The question is at which biaxial strain in the (110) plane the minimum direct gap of RbTiCuN2 (P-4m2) reaches 1.142 eV, within 0.006 eV. We answer it with PBEsol calculations in VASP. Runs exist for -1.6, -0.8, 0, +0.8 and +1.6 %. Those are the only settings we can pick from.

The first run, at -0.8 %, gives 1.240 eV. We're above the target, and from one run we can't see which way to go. The next run, at -1.6 %, gives 1.267 eV.

A straight line through the last two results hits the target at roughly +2.10 %. The nearest setting to that is +1.6 %, which gives 1.138 eV. That meets the target of 1.142 eV within the tolerance. The search took three runs in total.